At which pressure does LiBr (rock salt) have an elastic constant C11 of 117.90 GPa, to within 8.00 GPa? We address this with PBEsol calculations in Quantum ESPRESSO. Only the settings 0, 5, 10 and 15 GPa were available for the runs.

Run one is at 0 GPa, with a result of 52.71 GPa.
Since the first setting lies at one end of the range, a result that is too low leaves only one side open. The search moves to 10 GPa. This run gives 136.87 GPa.
The results at 0 GPa and 10 GPa bracket the target. So 5 GPa, which lies in between, is tried next. The result is 96.49 GPa.
The target of 117.90 GPa is not reached within the tolerance by any available setting. It lies between the results of the neighbouring settings 5 GPa and 10 GPa. The nearer result is 136.87 GPa, obtained with 10 GPa. A linear estimate places the target at about 7.7 GPa.

The following table repeats each run from the text above in sequence.

```
pressure (GPa),C11 (GPa)
0,52.71
10,136.87
5,96.49
```